## Searching crystals of space group Amm2 for a target Fermi velocity

The aim is to find, among 10 crystals of space group Amm2, one with a Fermi velocity of 4.122 ×10⁵ m/s to within 0.090 ×10⁵ m/s. Each candidate was calculated in turn with PBE in GPAW 26.7.0.

The mean nearest-neighbour distance of each candidate is already known from earlier calculations:

```
candidate  mean nearest-neighbour distance (Å)
FePdB2                                  1.9964
YVCoAg                                  2.4846
Ca2GeSn                                 2.9753
YVCoCu                                  2.4134
VSi                                     2.5375
LuFeC2                                  1.8201
BaScSiGe                                2.7960
YVCoAu                                  2.4930
Zn2TeSe                                 2.5623
ZrTiGe2                                 2.6696
```

Going by earlier results for crystals of space group Amm2, candidates with a larger mean nearest-neighbour distance should mostly have a higher Fermi velocity, so the choice is made on that basis.

The search starts with VSi, giving 4.294 ×10⁵ m/s.

The value is too high, so the next candidate, YVCoAg, has a smaller mean nearest-neighbour distance (2.4846 Å). It yields 1.961 ×10⁵ m/s.

Since the value falls short, we chose YVCoAu, with a larger mean nearest-neighbour distance of 2.4930 Å, and obtained 2.299 ×10⁵ m/s.

The search ends without a match. Judging by the results so far and the rule that guided the search, the crystal sought should have a mean nearest-neighbour distance between 2.4930 Å and 2.5375 Å, but none of the untried candidates falls within that range. The closest result was that of VSi, at 4.294 ×10⁵ m/s.